Screening crystals that contain barium for a target formation energy

Which of 16 crystals that contain barium has a formation energy of -1.214 eV/atom, within 0.100 eV/atom? This was determined by calculating the formation energy of one candidate at a time in GPAW 26.7.0 with PBEsol. For each candidate, volume per atom is already known from earlier calculations and is listed here:

```json
[
  {"candidate": "BaHfSO2", "structure": "P4/mmm", "volume per atom (Å³)": 17.866},
  {"candidate": "Ba3Ge2", "structure": "P4_32_12", "volume per atom (Å³)": 33.232},
  {"candidate": "BaTiAl2O6", "structure": "P4/mmm", "volume per atom (Å³)": 10.320},
  {"candidate": "Ba2HgTeO6", "structure": "Fm-3m", "volume per atom (Å³)": 15.008},
  {"candidate": "BaCaF4", "structure": "R-3m", "volume per atom (Å³)": 16.389},
  {"candidate": "Ba2CuI2Cl4", "structure": "I4/mmm", "volume per atom (Å³)": 32.990},
  {"candidate": "BaCl2", "structure": "P-62m", "volume per atom (Å³)": 28.209},
  {"candidate": "BaSr3", "structure": "Fm-3m", "volume per atom (Å³)": 52.899},
  {"candidate": "BaAl2SnO6", "structure": "I-42m", "volume per atom (Å³)": 10.970},
  {"candidate": "RbBaI3", "structure": "Pnma", "volume per atom (Å³)": 45.209},
  {"candidate": "BaAl9Fe2", "structure": "P6/mmm", "volume per atom (Å³)": 17.870},
  {"candidate": "BaS2", "structure": "C2/c", "volume per atom (Å³)": 28.489},
  {"candidate": "BaNiS2", "structure": "P4/nmm", "volume per atom (Å³)": 20.790},
  {"candidate": "BaMg4", "structure": "I4/mmm", "volume per atom (Å³)": 30.938},
  {"candidate": "Ba3ZrSn2O9", "structure": "P-3m1", "volume per atom (Å³)": 14.195},
  {"candidate": "Ba2TaBiS6", "structure": "Fm-3m", "volume per atom (Å³)": 26.032}
]
```

The choice was guided by a trend seen in earlier results for crystals that contain barium: a larger volume per atom mostly comes with a higher formation energy.

1. Starting with BaTiAl2O6, a value of -2.607 eV/atom is found.
2. The value is too low. A candidate with a larger volume per atom, Ba2TaBiS6 at 26.032 Å³, was calculated next and yields -1.226 eV/atom.

This crystal meets the tolerance and is the one that was looked for.